Search for Nb2C (CdI2 type): at what biaxial strain in the (0001) plane is the maximum zone-centre phonon frequency without LO shift equal to 623 cm⁻¹, within 1 cm⁻¹? Each run is a PBEsol calculation in the unnamed plane-wave code. Runs are available only at -1, -0.5, 0, +0.5 and +1 %.

At 0 %, the first run gives 632 cm⁻¹.
The value is above the target. With one run the direction is not known, so the second run is at +0.5 %. Result: 625 cm⁻¹.
Still short of the target, in the right direction. The next run is at +1 %, giving 619 cm⁻¹.
No setting meets the target. The target of 623 cm⁻¹ lies between the results for +0.5 % and +1 %, but neither is within the tolerance. The closest is +0.5 %, with 625 cm⁻¹. A straight line between the two results reaches 623 cm⁻¹ at about +0.67 %.

Each run from the text above is listed here in the order it was done.

| strain (%) | max. phonon at Γ, no LO shift (cm⁻¹) |
|---|---|
| 0 | 632 |
| 0.5 | 625 |
| 1 | 619 |